For ZnS (wurtzite), the aim was to find the biaxial strain in the (11-20) plane at which the minimum direct gap reaches 2.15 eV, to within 0.01 eV. The calculations were made with revPBE in Quantum ESPRESSO. Runs are possible only at the following settings: -3.6, -2.4, -1.2 and 0 %.

A first run at -3.6 % gave a value of 2.22 eV.

With the extreme setting of the first run giving too high a result, every remaining candidate lay on a single side of it. Of these, -1.2 % was tried next, and the calculation returned 2.15 eV.

With this result the target is met within the tolerance, after two runs.